# Matching a wanted effective hole mass among crystals of space group Cm that contain sulfur

I had 11 crystals of space group Cm that contain sulfur and wanted one with an effective hole mass of 0.16 mₑ, give or take 0.02 mₑ. Using PBE in GPAW, I calculated the effective hole mass for one candidate after another. The structures themselves come from an earlier relaxation with r2SCAN. The table below lists the band gap for every candidate, taken from earlier calculations.

```
candidate    band gap (eV)
Zn2Cd9HgS12          1.071
ZnCd9Hg2S12          0.886
ZnCd5Se5S            0.677
Tl3AsSeS2            0.996
Li2AsPS6             1.442
Cd4TeSe2S            0.360
Tl3AsSe2S            0.700
Mg6Se5S              2.617
Zn2CdHgS4            0.858
Zn2Cd3HgS6           0.937
Mg3Zn3Se5S           1.714
```

Earlier results offer a useful hint for crystals of space group Cm that contain sulfur. Those with a larger band gap mostly also have a larger effective hole mass, so I chose with that in mind.

The search opens with Tl3AsSeS2, whose effective hole mass turns out to be 0.70 mₑ.

That is too high, so next comes a crystal with a smaller band gap: Cd4TeSe2S, with 0.360 eV. It gives 0.17 mₑ.

That value is what I was looking for, so the search ends with this crystal.